Finding the biaxial strain in the (11-20) plane that gives Cs4PbCl6 (R-3c) a desired minimum direct gap

The question addressed here is at which biaxial strain in the (11-20) plane the minimum direct gap of Cs4PbCl6 (R-3c) reaches 4.22 eV, within 0.01 eV, and it is answered by PBE calculations in GPAW. Calculations are available only at -2.4, -1.6, -0.8 and 0 %, so the answer can be given only in terms of these settings.

The first run, at 0 %, gives 4.26 eV.

With the first run at one end of the range producing a value that was too high, only settings lying on one side were left to examine. Of these, -1.6 % came next, and the result was 4.19 eV.

From a straight line through the last two results, the target should be reached at about -0.91 %, and the run at the nearest available setting, -0.8 %, yields 4.22 eV.

With this value inside the tolerance, the search is complete, having taken three runs in total.